## A target mean nearest-neighbour distance among crystals of three elements

We want to find, among 10 crystals of three elements, a crystal whose mean nearest-neighbour distance is 1.9791 Å, allowing 0.0300 Å. The mean nearest-neighbour distance is calculated for one candidate after another with PBE+D3 in SIESTA 5.4.2.

For every candidate we already have the mean atomic mass, and the table gives it.

| candidate | mean atomic mass (u) |
|---|---|
| CaMgF4 (Cmcm) | 23.40 |
| Ga2CdTe4 (I-4) | 108.89 |
| In2AsP (Pca2_1) | 83.88 |
| ZnAl2O4 (spinel) | 26.19 |
| SiGe5Sn2 (Ama2) | 78.58 |
| Na6CdI8 (Fm-3m) | 84.37 |
| Cd7Se2S5 (I-4m2) | 78.94 |
| CaCO3 (R-3c) | 20.02 |
| LiAgF2 (Pmn2_1) | 38.20 |
| AlInP2 (R3m) | 50.94 |

In earlier results for crystals of three elements, the mean atomic mass and the mean nearest-neighbour distance mostly rise together: a higher mean atomic mass tends to come with a larger mean nearest-neighbour distance. This informs which candidate we take.

First we calculate ZnAl2O4 and obtain 1.9350 Å. That is too low, so we turn to a crystal with a higher mean atomic mass: LiAgF2, whose mean atomic mass is 38.20 u. It gives 1.9850 Å. That matches the target of 1.9791 Å, so this crystal is the one sought.